For GaIn3As3P (Pmm2), we search for the biaxial strain in the (001) plane that gives a mean nearest-neighbour distance of 2.5049 Å within 0.0010 Å, using PET-OMAD-S in UPET. For this question, the data set offers runs at -3, -2, -1 and 0 % and nowhere else.

The first run, at -1 %, gives 2.4968 Å.

Because the value is too low and stretching a crystal usually moves its atoms apart, the search chooses 0 % next. That run returns 2.5046 Å. The result is close enough to the target, and no further run is needed.